Matching a desired formation energy within a set of crystals that contain indium

Here we search 13 crystals that contain indium for one with a formation energy of −0.71 eV/atom, accepting a deviation of 0.03 eV/atom. The calculations, made one candidate at a time, use PBE+D3(BJ) in GPAW.

For each candidate, the mean nearest-neighbour distance is known from earlier calculations and is shown below.

| candidate | structure | mean nearest-neighbour distance (Å) |
|---|---|---|
| GaInBiAs | Pmm2 | 2.623 |
| Ga3InSe2S2 | Pm | 2.420 |
| Al2Ga9InSe3S9 | P31m | 2.381 |
| GaInS2 | P-6m2 | 2.445 |
| GaIn3Se4 | Pm | 2.587 |
| InAgCl4 | C2/m | 2.561 |
| In3SbAs2 | P3m1 | 2.668 |
| GaInBiF | P6_3mc | 2.620 |
| InTe | NiAs type | 3.099 |
| GaInSe2 | P3m1 | 2.570 |
| ScIn2BiP2 | P-6m2 | 2.705 |
| In4Te2SeS | Cm | 2.704 |
| Ga7InTe3Se5 | P3m1 | 2.531 |

Within crystals that contain indium, earlier results show that the formation energy is mostly higher when the mean nearest-neighbour distance is larger. This observation guides the choice that follows.

Our starting candidate is In3SbAs2, whose formation energy is found to be −0.12 eV/atom. The result lies above the target. We therefore turn to Al2Ga9InSe3S9, which has a smaller mean nearest-neighbour distance of 2.381 Å, and obtain −0.71 eV/atom. This crystal meets the target within the tolerance, which concludes the search.